This search identifies, among 11 crystals that contain copper, a crystal whose transverse speed of sound equals 1.75 km/s within 0.06 km/s, calculating one candidate at a time (PET-OMat-S, UPET 0.3.1).

Each candidate's mean atomic mass is available beforehand:

| candidate | structure | mean atomic mass (u) |
|---|---|---|
| Ti2CoCu | P4/nmm | 54.55 |
| CoNi2Cu2 | R-3m | 60.68 |
| CeCuBi | half-Heusler | 137.55 |
| Al3NiCu2 | P-3m1 | 44.46 |
| Nb3Co6CuW3 | Cm | 95.95 |
| Cu2AgPt | Pmm2 | 107.51 |
| Cu2B2SeS3 | C2 | 40.48 |
| Cu3W4 | Fmm2 | 132.29 |
| CdCu3O4 | Pm | 45.88 |
| Al4NiCu3 | R3 | 44.66 |
| Cu2C | antifluorite | 46.37 |

Earlier results for crystals that contain copper show that a higher mean atomic mass mostly goes with a lower transverse speed of sound, which guides the choice.

The calculation begins with Cu2AgPt and yields 1.89 km/s. Too high. A higher mean atomic mass is needed, so Cu3W4 (mean atomic mass 132.29 u) is calculated, giving 2.02 km/s. The result of Cu3W4 moved away from the target, against the rule of thumb, so the mean atomic mass is not all that counts. The search continues. To lower the result, the next candidate has a higher mean atomic mass: CeCuBi at 137.55 u, yielding 1.72 km/s. CeCuBi meets the target with 1.72 km/s, after three runs.